The question addressed here is what biaxial strain in the (001) plane gives PtIrGe2 (Pmc2_1) a density of 13.786 g/cm³, to within 0.030 g/cm³. Each step is a calculation with PBEsol, carried out in GPAW. The available settings are limited to -1.6, -0.8, 0, +0.8 and +1.6 %.

A first calculation at 0 % returns 14.052 g/cm³. The current value is too high, and stretching a crystal usually lowers its density. The search therefore continued with +0.8 %, which produced 13.913 g/cm³.

The last two runs, joined by a straight line, point to about +1.53 %. Taking the nearest available setting, +1.6 %, gives 13.770 g/cm³. This meets the target within the tolerance, and the search finished after three runs.